The search covers 8 crystals that contain phosphorus. Sought: a minimum direct gap of 3.04 eV within 0.20 eV, calculated with WC in GPAW, one candidate per run. The structures used here were first relaxed with PBEsol.

Listed below, the mean atomic mass of every candidate, known beforehand.

```
candidate  structure  mean atomic mass (u)
Ga3SbAsP          Cm                  72.8
GaPO4         P3_121                  27.4
GaIn2P3         Imm2                  65.4
AlGa2As2P      I-4m2                  57.9
AlPO4         P3_121                  20.3
InPO4         P3_121                  35.0
BPO4          P3_121                  17.6
AlGa3P4         P3m1                  45.0
```

For crystals that contain phosphorus, mean atomic mass and minimum direct gap have mostly moved in opposite directions in earlier results: a higher mean atomic mass, a smaller minimum direct gap. Candidates are picked accordingly.

For AlGa3P4, calculated first, the result is 1.49 eV. Being below the target, this result points to a crystal with a lower mean atomic mass. InPO4, whose mean atomic mass is 35.0 u, gives 3.18 eV. This crystal is the one sought. Search complete.